### Finding the pressure at which CdSe (wurtzite) reaches a chosen mean nearest-neighbour distance

Here I looked for the pressure that gives CdSe (wurtzite) a mean nearest-neighbour distance of 2.5385 Å, allowing a deviation of 0.0050 Å. All runs used PBEsol in VASP 6.6.1. One thing to be aware of is that the setting cannot be varied freely. Runs are possible at 0, 2, 4, 6 and 8 GPa and at no other values.

At 4 GPa, the starting point, the result is 2.5796 Å.

The current result is too high, and pressure usually brings the atoms closer together. Putting those two together, the next setting to try was 8 GPa. It gave 2.5367 Å.

That is close enough to 2.5385 Å, so no further runs were needed.